We have 12 crystals of space group P-6m2 and want one with a longitudinal speed of sound of 6.594 km/s, allowing 0.100 km/s. Calculations with SevenNet-l3i5 in SevenNet are made for one candidate at a time.

Below is the volume per atom of each candidate, taken from earlier calculations.

\begin{tabular}{lr}
\hline
candidate & volume per atom (Å³) \\
\hline
FeNi2Pt & 12.589 \\
Mg14AgSb & 22.382 \\
MgHfInC & 18.209 \\
Ti6VSiC4 & 12.261 \\
NbAlWC & 14.201 \\
PdIrRe6 & 14.944 \\
TiTaCo6 & 11.875 \\
Y4Sb2S3 & 27.907 \\
In2CdSnO6 & 14.261 \\
AlGaIn2S6 & 21.517 \\
TaMoC2 & 10.979 \\
Y2ScAlO6 & 12.999 \\
\hline
\end{tabular}

Earlier results for crystals of space group P-6m2 show that those with a larger volume per atom mostly have a lower longitudinal speed of sound. We use this to guide the choice. We begin with AlGaIn2S6, for which the calculation gives 5.212 km/s. The result is below the target. We therefore try PdIrRe6, with a smaller volume per atom of 14.944 Å³, and obtain 4.943 km/s. The result for PdIrRe6 moved away from the target, against the rule of thumb, so the volume per atom is not all that counts. We continue the search. Since we are below the target, we choose a crystal with a smaller volume per atom. TaMoC2, at 10.979 Å³, gives 6.531 km/s. This is the crystal we were looking for, and the search ends here after three runs.